For CuSbSeO (R3m) we set out to find the pressure at which its lattice parameter c reaches 16.075 Å, within 0.040 Å, by calculation with PBE+D4 in CP2K. The calculations could only be carried out at 0, 2, 4 and 8 GPa, so the answer has to be read from these settings.

Our starting point was 4 GPa, where the calculation gave 15.836 Å. Since pressure usually shortens the lattice parameters, and the value found so far was too low, the search shifted to 0 GPa, where the result was 16.322 Å. A straight line through the last two runs reaches the target at about 2.0 GPa. The nearest available setting is 2 GPa, and the run there gave 16.066 Å. That is close enough to the target of 16.075 Å, and no further runs were needed.